# Search of crystals that contain hafnium for a wanted minimum direct gap

To find a crystal among 9 crystals that contain hafnium with a minimum direct gap of 4.562 eV (within 0.040 eV), I calculated candidates one at a time using revPBE in VASP 6.6.1. For each candidate, the mean nearest-neighbour distance is available from earlier calculations:

| candidate | mean nearest-neighbour distance (Å) |
|---|---|
| KLaHf2O6 (Amm2) | 2.20 |
| Sr2HfSnO6 (Fm-3m) | 2.24 |
| KHf2BiO6 (Amm2) | 2.16 |
| Sr2ZrHfO6 (Fm-3m) | 2.26 |
| KScHf2O6 (Amm2) | 2.10 |
| HfO2 (P2_1/c) | 2.09 |
| Sr2HfPbO6 (Fm-3m) | 2.26 |
| HfO2 (P4_2/nmc) | 2.07 |
| Sr2HfGeO6 (Fm-3m) | 2.13 |

To pick the next candidate, it helps that earlier results for crystals that contain hafnium show the minimum direct gap mostly falling as the mean nearest-neighbour distance rises: a larger mean nearest-neighbour distance tends to mean a smaller minimum direct gap. I began with KScHf2O6 and got a minimum direct gap of 3.594 eV. The value falls short, so the choice falls on HfO2 (P4_2/nmc), which has a smaller mean nearest-neighbour distance of 2.07 Å. It gives 4.787 eV. Based on a straight line through the previous two results, a mean nearest-neighbour distance of about 2.08 Å should do it. That makes HfO2 (P2_1/c) (2.09 Å) the best choice left, and it gives 4.150 eV. So the search ends without a match. Going by the results so far and the rule that guided the search, the crystal we want should have a mean nearest-neighbour distance between 2.07 Å and 2.09 Å, but none of the untried candidates lies in that window. The closest I got was HfO2 (P4_2/nmc), at 4.787 eV.